The task is to find the pressure at which Hf5Al2C3 (R-3m) has a lattice parameter c of 50.67 Å, within 0.07 Å. The calculations use PBE in VASP. Runs are possible only at 0, 4, 8 and 12 GPa.

At 0 GPa, the first calculation gives 51.12 Å.

So far the value is too high. It is known that pressure usually shortens the lattice parameters. This points to 4 GPa as the next setting. The result is 50.63 Å. The result is close enough to the target. No further runs are needed.